# Search among crystals that contain tellurium for a target density

This search covers 15 crystals that contain tellurium. The target is a density of 7.25 g/cm³, within 0.10 g/cm³, calculated with rVV10 in VASP 6.6.1 for one candidate at a time.

Known values of the mean atomic mass for the candidates are as follows.

```
candidate	structure	mean atomic mass (u)
WMoTe2S2	P-6m2	99.85
Mo4TeS7	P3m1	61.32
NbWTe4	P-6m2	131.19
ReW3TeS7	P3m1	90.81
Ba2Bi2Te5	P-3m1	147.85
ZrSnTe2S2	P-6m2	88.21
TiCdSnTe4	R3m	112.77
WMoTe2Se2	P3m1	115.49
WTeSe	P-3m1	130.14
W2Te3Se	P-6m2	138.24
Ca2Bi2Te5	P-3m1	126.24
MoTeSe	P-3m1	100.84
MoTe2	P6_3/mmc	117.05
TaCoTe2Se2	P-6m2	108.84
ReTeSe	P-3m1	130.93
```

Among crystals that contain tellurium, a higher mean atomic mass has in earlier results mostly gone with a higher density. The search makes use of this.

The search begins with ZrSnTe2S2. Its density is calculated as 5.40 g/cm³.

The value lies below the target. The next candidate has a higher mean atomic mass: MoTe2, at 117.05 u, which gives 7.28 g/cm³.

This lies within the tolerance of the target, and the crystal is the one looked for. The search ends after two runs.